Searching crystals that contain arsenic for a chosen mean nearest-neighbour distance

Which of 14 crystals that contain arsenic has a mean nearest-neighbour distance of 1.62 Å, within 0.04 Å? We calculate the mean nearest-neighbour distance for one candidate at a time, with rev-vdW-DF2 in VASP 6.6.1. For each candidate we already know the mean atomic mass:

| candidate | structure | mean atomic mass (u) |
|---|---|---|
| Al3B3AsN5 | Cm | 21.5 |
| Al3B5As8 | Pm | 45.9 |
| NbCrAs2Cl2 | P-6m2 | 60.9 |
| In3B3AsN5 | P3m1 | 43.5 |
| Al3Sb2As3N4 | P3m1 | 50.4 |
| MoAs | WC type | 85.4 |
| Ca3As4P2Cl4 | P3m1 | 48.0 |
| WAsI | P-6m2 | 128.6 |
| AlB2As3N6 | Amm2 | 29.8 |
| Sn2AsF | Pmn2_1 | 82.8 |
| AlSbAsP | R3m | 63.7 |
| MnNiAs2S6 | C2 | 45.6 |
| CdSiAsF | P3m1 | 58.6 |
| GeAs2CS5 | P3m1 | 43.9 |

Earlier results for crystals that contain arsenic show a pattern. Those with a higher mean atomic mass mostly have a larger mean nearest-neighbour distance. We use this to choose the next candidate.

1. First we calculate NbCrAs2Cl2. Its mean nearest-neighbour distance is 2.50 Å.
2. Too high. We need a lower mean atomic mass, so we take Al3B3AsN5 (21.5 u). It gives 1.62 Å.

This is the crystal we want. It took two runs to find it.